# Screening crystals that contain arsenic for a given band gap

Which of 10 crystals that contain arsenic has a band gap of 1.28 eV, within 0.03 eV? We answer this by calculating the band gap of one candidate after another with G0W0@PBE in VASP 6.6.1. The crystal structures had been relaxed with PBEsol before these calculations. The mean atomic mass, known beforehand for all candidates, is given in the table below.

| candidate | mean atomic mass (u) |
|---|---|
| AlIn3As4 (Cm) | 83.89 |
| Al3In3As2P4 (Cm) | 58.26 |
| Al2GaAs2P (I-4m2) | 50.75 |
| Al4AsP3 (P3m1) | 34.47 |
| Al3SbAs2 (I-4m2) | 58.76 |
| AlGaInAs3 (Cm) | 72.72 |
| Mg4As2Te (P-6m2) | 53.52 |
| Al4Sb2AsP (Pmm2) | 57.17 |
| BaMg2As2 (P-3m1) | 67.16 |
| Al2Ga2SbAs3 (Fmm2) | 67.49 |

The choice of candidates follows a trend from earlier results for crystals that contain arsenic: a higher mean atomic mass mostly comes with a smaller band gap.

1. The calculation begins with AlIn3As4 and yields 0.76 eV.
2. To raise the result, we select BaMg2As2, with a lower mean atomic mass of 67.16 u. Its value is 1.68 eV.
3. Linear estimation from the last two results points to a mean atomic mass of about 74.43 u. We take AlGaInAs3, whose mean atomic mass of 72.72 u is the closest available, and obtain 1.30 eV.

It is the crystal that was looked for, and the search ends here.